On the biaxial strain in its plane required for a given film height of HfSn2Se5S (single layer)

This section seeks the biaxial strain in its plane that brings the film height of HfSn2Se5S (single layer) to 3.222 Å within 0.006 Å, using a series of MACE-MPA-0 calculations in MACE. The set of settings at which calculations were possible is limited to -1.5, -0.75, 0, +0.75 and +1.5 %.

Calculated at +0.75 %, the value is 3.208 Å. This falls below the target. A second calculation, at 0 %, is needed to determine the direction of change, and it gives 3.237 Å. No available setting meets the target. The target of 3.222 Å lies between the results for the neighbouring settings 0 % and +0.75 %, yet neither result falls within the tolerance. The closer of the two is +0.75 %, with 3.208 Å. Linear interpolation between them reaches the target at approximately +0.39 %.